Finding the pressure at which CaMg2Bi2 (P-3m1) reaches a target elastic constant C12

At which pressure does the elastic constant C12 of CaMg2Bi2 (P-3m1) reach 37.65 GPa, within 0.70 GPa? This section answers the question with PET-OMAD-S calculations in UPET. Calculations are available only at 0, 1, 2 and 4 GPa.

A first calculation at 2 GPa yields 32.46 GPa. The result lies below the target. To find out which way to move, a second run is made at 1 GPa, giving 28.77 GPa.

A straight line through the previous two results crosses the target at about 3.4 GPa. Taking the nearest available setting, 4 GPa, yields 37.60 GPa. This meets the target 37.65 GPa within the tolerance, and no further run is needed.